For CaAl2 (cubic Laves), I searched for the share of Ca replaced by La that gives a distance to the site's neighbours of 3.363 Å within 0.001 Å, using PBE in GPAW. There are no runs outside 0, 6.25, 12.5 and 25 %, so intermediate settings cannot be checked.

At 12.5 % the result is 3.375 Å. The value is above target. To find the direction, a second run at 0 % gives 3.364 Å. This meets the target within the tolerance. Total: two runs.